Determination of the biaxial strain in the (0001) plane that sets the maximum zone-centre phonon frequency without LO shift of Ta2C (CdI2 type)

For Ta2C (CdI2 type), the biaxial strain in the (0001) plane is varied until the maximum zone-centre phonon frequency without LO shift equals 613.7 cm⁻¹ within 0.5 cm⁻¹. Each run uses PET-MAD-S 1.6 in UPET 0.3.1. For this search, runs are limited to -1.5, -1, -0.5 and 0 %.

Starting point: -1.5 %, with a result of 618.9 cm⁻¹. Because the starting setting lies at the edge of the range and its result is too high, the remaining settings all lie on one side. Of these, -1 % is run next and yields 613.8 cm⁻¹. That lies within the tolerance, so no further run is needed. Total: two runs.